The task is to find the biaxial strain in the (001) plane that gives C (diamond) a minimum optical phonon frequency of 1332 cm⁻¹. The result may differ from the target by 4 cm⁻¹. Each run uses PBEsol in VASP. We can run calculations at the following settings only: -2, -1, +1 and +2 %.

The first run is at +2 %. It gives 1255 cm⁻¹. The first run was made at a setting at one end of the range, and its value was too low, so only settings on one side remain. The next run therefore uses +1 %, which gives 1281 cm⁻¹. By a linear estimate, the target lies at about -1.0 %. We take the nearest available setting, -1 %. The result is 1324 cm⁻¹. The change was in the right direction. It was too small. A run further on, at -2 %, gives 1342 cm⁻¹. The settings -2 % and -1 % are neighbours. The target of 1332 cm⁻¹ lies between their results. Neither result is within the tolerance. The closer one comes from -1 %, with 1324 cm⁻¹. A straight line between the two results reaches the target at about -1.4 %.